For SbAsTe2S (single layer), the biaxial strain in its plane is to be found at which the minimum direct gap comes to 1.42 eV ± 0.01 eV. Each setting is calculated with GLLB-SC in GPAW. Lattice and atomic positions were taken from an earlier relaxation carried out with PBE. We can perform runs at -1, 0, +1 and +2 %, but at no other settings.

A first calculation at 0 % returns 1.46 eV.

The result exceeds the target. With only one run the direction is unclear, so +1 % is tried as a second point and gives 1.42 eV.

The result lies close enough to the target of 1.42 eV, and the search stops after two runs.